**Target strain normal to the plane of AlGaIn2Sb4 (Pm): scan over biaxial strain in the (100) plane**

The question was at which biaxial strain in the (100) plane the strain normal to the plane of AlGaIn2Sb4 (Pm) would come to -0.9 %, with a tolerance of 0.2 %. Calculations with PBEsol in VASP were used to answer it. Runs could be carried out only at -1.6, -0.8, +0.8 and +1.6 %.

Starting at -0.8 %, the calculation returned 0.8 %.

So far the value had been too high. It is established that a crystal that is stretched in a plane usually gets thinner across it, so +1.6 % was chosen for the next run, and it gave -1.6 %.

From the last two runs, a linear estimate placed the target near +0.90 %. We used the closest available setting, +0.8 %, and obtained -0.8 %.

This was close enough to the target, and we stopped the search at that point.

Below, the runs are listed in the order they were made.

```
strain (%)	normal strain (%)
-0.8	0.8
1.6	-1.6
0.8	-0.8
```